Among 11 crystals that contain gallium, one with a minimum direct gap of 2.2 eV within 0.1 eV is sought. Candidates are calculated one after another using PBEsol+D3(BJ) in SIESTA. Each candidate's mean nearest-neighbour distance has been determined in earlier calculations. The values are as follows.

| candidate | mean nearest-neighbour distance (Å) |
|---|---|
| Ga2TeSe (R3m) | 2.4960 |
| Al4GaAs3P2 (I-4m2) | 2.4077 |
| Ga3As2P (P3m1) | 2.3954 |
| Ga5As2P3 (I-4m2) | 2.3808 |
| Ga2SeS (Cm) | 2.3763 |
| Ga2O3 (C2/m) | 1.8705 |
| GaN (zinc blende) | 1.9441 |
| GaSb (zinc blende) | 2.6348 |
| Al4GaSb2As3 (I-4m2) | 2.5159 |
| LuGaO3 (P6_3/mmc) | 1.9812 |
| AlGa2SbAs2 (I-4m2) | 2.4927 |

Earlier calculations on crystals that contain gallium indicate that mean nearest-neighbour distance and minimum direct gap mostly move in opposite directions: a larger mean nearest-neighbour distance usually accompanies a smaller minimum direct gap. The candidates are chosen accordingly. The search begins with GaN, whose minimum direct gap comes out as 1.8 eV. This is too low, so a crystal with a smaller mean nearest-neighbour distance is taken next: Ga2O3, whose mean nearest-neighbour distance is 1.8705 Å. It gives 2.2 eV. This crystal thus meets the target of 2.2 eV within the tolerance and ends the search after two runs.